# Searching tin-doped crystals for a given substitution energy

The question here is which of 8 tin-doped crystals reaches a substitution energy of 3.0 eV, within 0.2 eV. Candidates are calculated one after the other with PBEsol, using the unnamed plane-wave code.

Earlier calculations give the change in volume per atom for every candidate, as shown in the following table.

```
candidate,crystal structure,defect,change in volume (%)
BaCu4As2,R-3m,"Sn-doped, cell of 28 atoms",2.013
NiSb,NiAs type,"Sn-doped, cell of 32 atoms",-0.157
CaAl2O4,P2_1/m,"Sn-doped, cell of 28 atoms",5.596
Ba2SiO4,Pnma,"Sn-doped, cell of 28 atoms",5.181
Ti3SeS2,Cm,"Sn-doped, cell of 36 atoms",2.723
V2ZnO4,I4_1/amd,"Sn-doped, cell of 28 atoms",2.862
NbGa2SbO8,Cm,"Sn-doped, cell of 48 atoms",2.260
Al4Ga4As3P5,Cm,"Sn-doped, cell of 32 atoms",2.266
```

Among tin-doped crystals, earlier results suggest that a larger change in volume per atom mostly goes with a higher substitution energy. The search uses this to choose the next candidate.

1. For the first candidate, Sn-doped Ba2SiO4, the calculation gives 5.7 eV.
2. Too high, so the next choice is Sn-doped V2ZnO4, whose change in volume per atom is smaller (2.862 %). The result is 3.0 eV.

This is the crystal that was looked for, found after two runs.